**Setting the mean nearest-neighbour distance of Y (hcp) by thickness of a film with (10-10) faces**

For Y (hcp), the thickness of a film with (10-10) faces is sought that brings the mean nearest-neighbour distance to 3.513 Å, within 0.002 Å, using r2SCAN calculations in the unnamed plane-wave code. No setting other than 9.3, 12.5, 15.6 and 18.7 Å can be run.

The search starts at 12.5 Å, which gives 3.497 Å.

The value lies below the target. With one point the direction is unknown, so a second run follows at 15.6 Å, giving 3.513 Å. The value falls within the tolerance, and no further runs are needed.